It was to be found which of 9 crystals with the rock-salt structure that contain sulfur reaches a bulk modulus of 53.84 GPa, within 2.00 GPa. For this, the candidates were calculated one at a time with SevenNet-l3i5, using SevenNet 0.13.0.

The mean nearest-neighbour distance of each candidate is known from earlier calculations and is listed below.

```
candidate  mean nearest-neighbour distance (Å)
InS                                     2.8251
SrS                                     3.0314
LuS                                     2.6912
YS                                      2.7704
PbS                                     3.0045
ZnS                                     2.5589
PtS                                     2.5495
LaS                                     2.9396
SnS                                     2.9224
```

The candidates were chosen with the help of earlier results for crystals with the rock-salt structure that contain sulfur, in which a larger mean nearest-neighbour distance mostly goes together with a lower bulk modulus.

1. For SrS, the first candidate, the bulk modulus came out as 47.72 GPa.
2. Too low, so the search moved to a smaller mean nearest-neighbour distance, choosing LaS at 2.9396 Å. It gave 83.42 GPa.
3. From a straight line through the last two results, a mean nearest-neighbour distance of about 3.0157 Å would be needed. PbS, with 3.0045 Å, is the closest of those left and gave 52.86 GPa.

With this value the target of 53.84 GPa is reached within the tolerance, and this crystal was taken as the answer after three runs.